The question is which of 9 crystals of space group P4_2/m has a maximum atomic spin moment of 1.01 μB, within 0.10 μB. The maximum atomic spin moment is calculated for one candidate at a time with PBE+U in VASP. The table below lists the volume per atom of each candidate, as known from earlier calculations.

```
candidate  volume per atom (Å³)
K2Mn4O9                    15.9
Rb2Cr4O9                   16.7
K2Cr4O9                    16.1
YFeF6                      12.6
Cs2V4O9                    17.8
FeOF                       11.3
Rb2Mn4O9                   16.5
Rb2V4O9                    17.0
Cs2Cr4O9                   17.5
```

In crystals of space group P4_2/m, the volume per atom and maximum atomic spin moment have tended to move in opposite directions in earlier results: a larger volume per atom mostly means a smaller maximum atomic spin moment. That guides the search.

First up is Cs2Cr4O9, and its maximum atomic spin moment is 2.13 μB. Since the result is too high, I moved to a crystal with a larger volume per atom, namely Cs2V4O9 (17.8 Å³), which gives 1.07 μB. This crystal matches the target within tolerance, which ends the search.